# Finding the biaxial strain in the (001) plane that gives MgF2 (rutile) a target minimum optical phonon frequency

Find the biaxial strain in the (001) plane for which the minimum optical phonon frequency of MgF2 (rutile) is 102.34 cm⁻¹, to within 2.00 cm⁻¹. The minimum optical phonon frequency comes from PBE calculations in VASP 6.6.1. The available settings are -1.6, -0.8, 0, +0.8 and +1.6 %. There are no runs at any other setting.

At -1.6 %, the result is 71.92 cm⁻¹. Too low at an extreme setting means the search can only move one way. The next run uses -0.8 % and returns 80.82 cm⁻¹.

A straight line through the last two runs reaches the target at about +1.13 %. The nearest available setting is +0.8 %, which gives 95.84 cm⁻¹. A linear estimate from the last two runs gives about +1.49 %. The closest available setting is +1.6 %, and it gives 102.30 cm⁻¹. That is within the tolerance, so the search stops here.